Using the unnamed code at the PBEsol level, I search 9 crystals that contain phosphorus for a shear modulus of 46 GPa, with a tolerance of 2 GPa, calculating one candidate at a time.

From earlier calculations, I have the following values of formation energy for the candidates.

```
candidate	formation energy (eV/atom)
Ga6PN5 (P3m1)	-0.42
GaIn2As2P (Cm)	-0.24
Ga3Sb2P (Imm2)	-0.18
Cs4Ca4SbAs2P (I4mm)	-0.85
AlGa2In2P5 (Cm)	-0.35
ZrTiCo2P2 (P-4m2)	-1.06
Al3In3Sb2As3P (P31m)	-0.23
Cd2SiGeAs2P2 (C2)	-0.11
Th4AsP3 (Im-3m)	-1.22
```

I guide the selection by a trend seen in earlier results for crystals that contain phosphorus: a higher formation energy mostly comes with a lower shear modulus.

Ga3Sb2P is calculated first and gives 37 GPa. Too low. A crystal with a lower formation energy comes next, namely AlGa2In2P5 at -0.35 eV/atom, which gives 42 GPa. A linear estimate from the last two points gives a formation energy of about -0.49 eV/atom. I therefore calculate Ga6PN5, with -0.42 eV/atom the closest remaining, and get 80 GPa. For a target of 46 GPa, the results so far narrow the expected formation energy to the interval from -0.42 eV/atom to -0.35 eV/atom. None of the untried candidates lies within this interval, and the search therefore ends without a hit. The best result, obtained for AlGa2In2P5, was 42 GPa.